Among 9 crystals that contain tantalum, one with a transverse speed of sound of 2.806 km/s, within 0.100 km/s, is to be found. Candidates are calculated one at a time with PBEsol in Quantum ESPRESSO.

The candidates, with their known mean atomic mass:

```
candidate	structure	mean atomic mass (u)
Zr2TaC2N	P-3m1	66.90
TaTlPt	half-Heusler	193.47
TaCo2Ru	P4/mmm	99.97
TaW2	I4/mmm	182.88
K2TaNbO6	P4/mmm	44.80
TiTaMo2	Heusler	105.18
TaRuWMo	F-43m	140.45
TaAu	P4/mmm	188.96
BaTaNO2	P4mm	72.86
```

Previous results for crystals that contain tantalum indicate that a higher mean atomic mass mostly comes with a lower transverse speed of sound. Candidates were chosen with this in mind. A first calculation, for TaW2, gives 2.640 km/s. The value lies below the target. A lower mean atomic mass is therefore sought, and TaRuWMo, at 140.45 u, gives 2.839 km/s. The crystal sought has been found.